At which biaxial strain in the (0001) plane does WN (wurtzite) reach a volume per atom of 11.58 Å³, within 0.02 Å³? We answer this with PBEsol calculations in VASP. We can run at 0, +1, +2 and +3 % only.

Starting at +3 %, the calculation yields 12.03 Å³. So far the result is too high. Given that stretching a crystal usually gives it more volume, +1 % is the natural next step, and it gives 11.74 Å³. A straight line through the last two runs reaches the target at about -0.1 %. The nearest available setting is 0 %, which gives 11.59 Å³. The target of 11.58 Å³ is thus met within the tolerance after three runs.